Using PBEsol in VASP 6.6.1, I searched for the biaxial strain in its plane at which BiCl3 (single layer) has a minimum direct gap of 3.40 eV, within 0.01 eV. I can only run the calculation at the following settings: -2.4, -1.2, 0, +1.2 and +2.4 %.

The first run, at −1.2 %, gives 3.45 eV. The value is too high. With a single run the direction is not yet clear, so I tried +1.2 % next, which gives 3.33 eV. A straight line through the two latest runs points to about −0.2 %. The nearest available setting is 0 %, where I obtained 3.39 eV. The result meets the target of 3.40 eV within the tolerance, so the search ends after three runs.